### Exercise: searching crystals that contain bismuth for a wanted elastic constant C33

The task is to find, among 10 crystals that contain bismuth, a crystal whose elastic constant C33 is 44.71 GPa. A deviation of 0.60 GPa is allowed. The calculations use rev-vdW-DF2 in CP2K, one crystal after another. The table lists the formation energy for each candidate. These values come from earlier calculations.

| candidate | formation energy (eV/atom) |
|---|---|
| Bi2TeS2 (R-3m) | -0.35 |
| Sr2Bi2Se5 (P-3m1) | -1.15 |
| CdBi4Te7 (P-3m1) | -0.28 |
| Cd2Bi2Se5 (P-3m1) | -0.46 |
| SnBiSbTe4 (R3m) | -0.23 |
| BaLiBi (P-6m2) | -0.82 |
| Ag2PbBiI (P3m1) | -0.05 |
| ScGeBiTe4 (R3m) | -0.56 |
| BiSbSe3 (R3m) | -0.30 |
| Ba2Bi2Se5 (P-3m1) | -1.11 |

What do earlier results tell us? For crystals that contain bismuth, the elastic constant C33 is mostly lower when the formation energy is higher. We pick candidates with this in mind. For Cd2Bi2Se5, the first candidate, we get 52.09 GPa. The value is above the target. The next candidate should have a higher formation energy. We take Ag2PbBiI, whose formation energy is -0.05 eV/atom. The result is 38.32 GPa. A straight line through the last two results puts the target at a formation energy of about -0.24 eV/atom. Of the crystals left, SnBiSbTe4 comes nearest, with -0.23 eV/atom. It gives 41.05 GPa. Too low. We move to a lower formation energy and choose Bi2TeS2 (-0.35 eV/atom). This gives 44.46 GPa. This crystal meets the target of 44.71 GPa. We stop after four runs.